### Search for a target band gap among crystals of space group Pnnm

Which of 8 crystals of space group Pnnm has a band gap of 0.8 eV, within 0.1 eV? The band gap is calculated with LDA in GPAW, one candidate at a time. Geometries were taken from a prior relaxation with PBE.

The candidates and their known mean atomic masses are:

```json
[
  {"candidate": "FeS2", "mean atomic mass (u)": 39.99},
  {"candidate": "AlH3", "mean atomic mass (u)": 7.50},
  {"candidate": "CuAuSn2", "mean atomic mass (u)": 124.48},
  {"candidate": "CoNiAs2", "mean atomic mass (u)": 66.87},
  {"candidate": "Co2C", "mean atomic mass (u)": 43.29},
  {"candidate": "GaHO2", "mean atomic mass (u)": 25.68},
  {"candidate": "PtGe2", "mean atomic mass (u)": 113.45},
  {"candidate": "GaInCu2O4", "mean atomic mass (u)": 46.95}
]
```

The choice among crystals of space group Pnnm is guided by earlier results. Within crystals of space group Pnnm, a higher mean atomic mass mostly comes with a smaller band gap.

The first candidate is GaHO2, with a band gap of 3.0 eV. The result exceeds the target. CuAuSn2, whose mean atomic mass is higher at 124.48 u, follows and gives 0.0 eV. With the value too low, the next candidate is CoNiAs2, with a lower mean atomic mass (66.87 u). It yields 0.0 eV. This is too low, so a crystal with a lower mean atomic mass is next: FeS2, at 39.99 u. It gives 0.7 eV. This crystal meets the target of 0.8 eV, so the search stops here.